Question: which of 11 crystals that contain indium has a minimum direct gap of 0.257 eV, within 0.050 eV? The minimum direct gap is calculated for one candidate at a time with PBE in Quantum ESPRESSO 7.5. All geometries come from an earlier relaxation with PBE+D3(BJ).

For guidance, the table gives the already known mean atomic mass of every candidate.

| candidate | structure | mean atomic mass (u) |
|---|---|---|
| InSe | R3m | 97 |
| InSe | C2/m | 97 |
| In8Te2Se3S3 | P3m1 | 94 |
| InS | P6_3/mmc | 73 |
| InTe | R3m | 121 |
| InS | C2/m | 73 |
| InTe | P-6m2 | 121 |
| InSe | P6_3/mmc | 97 |
| LiInO2 | P4/nmm | 38 |
| In4Se3S | P3m1 | 91 |
| TaInCl8 | P2 | 58 |

Guided by earlier results for crystals that contain indium, where a higher mean atomic mass mostly came with a smaller minimum direct gap, the search picks candidates accordingly.

First up is LiInO2, at 1.263 eV. That is too high, so a crystal with a higher mean atomic mass is next: InS (P6_3/mmc), with a mean atomic mass of 73 u. It gives 0.816 eV. Too high. Moving to a higher mean atomic mass, the next candidate is In4Se3S (91 u), which gives 0.402 eV. The value is above target. A higher mean atomic mass should help, so InSe (R3m) (mean atomic mass 97 u) was run next and gives 0.273 eV. Since this crystal fits, the search stops after four runs.